Determination of the biaxial strain in the (10-10) plane at which NbMo3N4 (P-6m2) attains a specified density

Calculations with PBEsol in VASP 6.6.1 are used to establish the biaxial strain in the (10-10) plane that gives NbMo3N4 (P-6m2) a density of 9.155 g/cm³, to within 0.020 g/cm³. No settings other than -2, -1, 0, +1 and +2 % are available for runs.

Starting at +1 %, the calculation yields 8.928 g/cm³. The current value being too low, the next setting is taken on the side indicated by the fact that stretching a crystal usually lowers its density. At -1 %, 9.166 g/cm³ is found. Agreement with the target within the tolerance is reached, and the search is closed, two runs having been made. Interpolating between the runs, a value of exactly 9.155 g/cm³ is expected at about -0.91 %.